## Locating a wanted transverse speed of sound among crystals of space group Amm2

The search covers 11 crystals of space group Amm2 and seeks a transverse speed of sound of 2.56 km/s, within 0.09 km/s, using PET-OMat-S+D3(BJ) in UPET for one candidate after another.

Earlier calculations give the volume per atom of each candidate, as the following table lists.

| candidate | volume per atom (Å³) |
|---|---|
| AlIn3Sb2P2 | 28.5 |
| InBAsN | 19.6 |
| In4SbAsP2 | 28.6 |
| Al4AsP3 | 20.8 |
| Al4P3N | 17.4 |
| Mg2CdHgSeS3 | 24.7 |
| Si3Ge4Pb | 23.6 |
| ZnCd3Se3S | 26.2 |
| AlGaIn2Sb3As | 30.2 |
| In2IBr | 33.8 |
| GaBAsN | 16.5 |

Among crystals of space group Amm2, a larger volume per atom mostly goes with a lower transverse speed of sound, according to earlier results. The search uses this to choose candidates. A calculation for InBAsN, the first candidate, gives a transverse speed of sound of 2.03 km/s. Since the value lies below the target, the search picks GaBAsN, whose volume per atom of 16.5 Å³ is smaller. It gives 2.51 km/s. This matches the target of 2.56 km/s, and the search ends after two runs.